Here we search 12 crystals of four elements for one with a band gap of 1.51 eV, with a tolerance of 0.10 eV. Each step is an mBJ calculation in VASP 6.6.1 for a single candidate. The geometry of each crystal comes from an earlier relaxation with r2SCAN, a separate method. For every candidate, the mean atomic mass is already known. The table lists it.

```
candidate   structure  mean atomic mass (u)
AlGaInAs3        P3m1                 72.72
YScIn2N4         P4mm                 52.44
CaCdBi4O12         Pm                 65.58
MgSiAs2O8        Amm2                 27.52
YAlBN3           P3m1                 28.12
AlGaIn2Sb4      P-4m2                101.67
SrZr2SnO6      P4/mmm                 48.48
ZrHfSn2S8        C2/m                 63.63
MgZnSn2As4      I-42m                 78.35
Zr2HfSiO8        C222                 43.08
ScAlGa2N4        P3m1                 33.43
Mg2TiSiO6          R3                 22.06
```

For crystals of four elements, earlier results suggest that a higher mean atomic mass usually goes with a smaller band gap. This helps us decide which candidate to try.

Our first calculation is for Mg2TiSiO6, with a result of 4.61 eV. The result is above the target. Following the rule of thumb, we move to a higher mean atomic mass and choose AlGaInAs3 (72.72 u), which gives 1.03 eV. From a linear estimate through the last two points, the target lay near a mean atomic mass of 65.93 u. The nearest candidate left was CaCdBi4O12, with 65.58 u. Its result was 0.90 eV. The result for CaCdBi4O12 moved away from the target, against the rule of thumb. So the mean atomic mass is not all that counts, and we go on with the search. To bring the value up toward the target, we try YScIn2N4, with a lower mean atomic mass of 52.44 u. The result is 1.57 eV. This crystal matches the target closely enough, and the search is complete.